Effective hole mass screening across crystals of four elements

Sought: a crystal, out of 16 crystals of four elements, whose effective hole mass is within 0.080 mₑ of 2.661 mₑ. Method: LDA. Program: VASP 6.6.1. One candidate per run.

The band gap of each candidate, known from earlier calculations, is listed below.

| candidate | band gap (eV) |
|---|---|
| Ti2SnPb3O9 (Cm) | 2.2 |
| Li2TaNbO6 (P4/mmm) | 1.5 |
| TiSnPb2O6 (Pmm2) | 2.3 |
| Zn2AlAgS4 (I-42m) | 1.9 |
| Zn2HgSeS2 (Cm) | 0.7 |
| LaLu2YO6 (Pm) | 3.6 |
| Lu6AlGaO12 (R-3) | 4.0 |
| Ba2ZrSi2O8 (P4bm) | 4.3 |
| Lu2ScGaS6 (P-6m2) | 0.6 |
| Cs2Pb2Br3Cl3 (Cm) | 1.5 |
| Ba3NaBiO6 (R-3c) | 2.1 |
| Si2SnPbO8 (Pmmm) | 1.0 |
| MgZn3Hg2Se6 (P31m) | 0.5 |
| Ge4SN4O (Cm) | 2.7 |
| VInPb2O6 (Amm2) | 2.1 |
| Rb2In2Br3F3 (R3m) | 2.2 |

Earlier results for crystals of four elements show that those with a larger band gap mostly have a larger effective hole mass. This guides the choice of candidates.

The search begins with Si2SnPbO8, for which the calculated effective hole mass is 1.387 mₑ. The value is below the target. The next candidate, Ge4SN4O, has a larger band gap (2.7 eV) and gives 2.157 mₑ. By a linear estimate, the target corresponds to a band gap of roughly 3.8 eV. Of those left, LaLu2YO6, at 3.6 eV, is the closest and yields 0.975 mₑ. With LaLu2YO6, the result moved away from the target instead of toward it. The band gap alone does not decide, and the search is continued. Since the result falls short of the target, the search turns to Ba2ZrSi2O8, whose band gap is larger, at 4.3 eV. Its result is 2.696 mₑ. This crystal satisfies the tolerance for the target value 2.661 mₑ, which ends the search after four runs.